Task: find the pressure at which the mean nearest-neighbour distance of ReB2 (P6_3/mmc) reached 1.9372 Å, within 0.0010 Å. Calculations were run with PBE in Quantum ESPRESSO. Settings available for the runs: 0, 4, 8, 12 and 16 GPa. Nothing in between could be run.

A first calculation at 4 GPa gave 1.9534 Å. Result too high. Because pressure usually brings the atoms closer together, the search moved to 8 GPa, which returned 1.9463 Å. From a straight line through the last two points, the target lay at about 13.1 GPa. At 12 GPa, the nearest available setting, the result was 1.9396 Å. Right direction, too short a step. Continued to 16 GPa: 1.9331 Å. Between the neighbouring settings 12 GPa and 16 GPa the result crossed the target, 1.9372 Å, but neither run landed within the tolerance. Best result: 12 GPa, giving 1.9396 Å. A straight-line estimate placed the target near 13.5 GPa.